Setting the linear thermal expansion coefficient at 300 K of GeO2 (rutile) through the share of Ge replaced by Si

The aim is to find the share of Ge replaced by Si at which GeO2 (rutile) has a linear thermal expansion coefficient at 300 K of 5.2 ×10⁻⁶/K, to within 0.1 ×10⁻⁶/K. Calculations use PBEsol in Quantum ESPRESSO. The choice of setting is limited to 0, 25, 50, 75 and 100 %.

The search begins at 0 %, which gives 5.6 ×10⁻⁶/K. The first run used a setting at one end of the range. Its result was too high. Only settings on one side remain, so the next run uses 50 %. It gives 5.2 ×10⁻⁶/K. This value is within the tolerance of the target. The search took two runs in total.